The target is a formation energy of -0.434 eV/atom, with a tolerance of 0.050 eV/atom. The candidates are 13 crystals of three elements. The formation energy comes from PBE calculations in VASP 6.6.1, one crystal at a time.

For all candidates, the mean atomic mass is known in advance. It is listed here.

```
candidate,mean atomic mass (u)
CaMg2Sb2 (P-3m1),66
K2Sn2O3 (R-3m),52
ZrMo2N3 (P6_3/mmc),54
Ag2BrCl (P3m1),83
Ti5Mn2Co21 (P-3m1),57
BaSrGa8 (C2/m),78
InNi2Sb (Pmma),88
Mo4SiGe7 (Pm),77
KAu3S2 (C2/m),116
V3GaO6 (R3),32
ZnPd4Pb (P-6m2),116
MgNi6P4 (P-6m2),45
V2GaSn2 (Cmce),82
```

Earlier results for crystals of three elements show that a higher mean atomic mass mostly goes with a higher formation energy. This guides the choice of candidates.

The search starts with InNi2Sb. The result is -0.198 eV/atom.

The result is above the target. The next candidate should have a lower mean atomic mass. BaSrGa8, at 78 u, gives -0.435 eV/atom.

The search ends with this crystal, after two runs. Its result is within the tolerance.